Which of 9 crystals that contain zirconium comes to a mean nearest-neighbour distance of 2.32 Å, within 0.03 Å, is found by calculating the candidates one after another with r2SCAN in VASP. The following table shows the mean atomic mass of each candidate, a property available before the search begins.

```
candidate	structure	mean atomic mass (u)
SrZrVPbO6	F-43m	53
ZrHfTiO6	P3m1	46
ZrNbSi2	Pmc2_1	60
Zr2VW3Si3	Amm2	97
Zr5Sb4	P6_3/mcm	105
Zr5C2N3	R-3m	52
ZrNbRe2	C2/m	139
Zr2Hf3C5	C2/m	78
ZrNbWC3	P3m1	67
```

Earlier results for crystals that contain zirconium show that those with a higher mean atomic mass mostly have a larger mean nearest-neighbour distance as well. This trend guides the choice among the candidates.

The calculation for ZrNbWC3, the first candidate, gives 2.23 Å. To bring the value up toward the target, we take Zr2Hf3C5, with a higher mean atomic mass of 78 u. Its result is 2.32 Å. With this, the target of 2.32 Å is met within the tolerance, and the search among the crystals is over.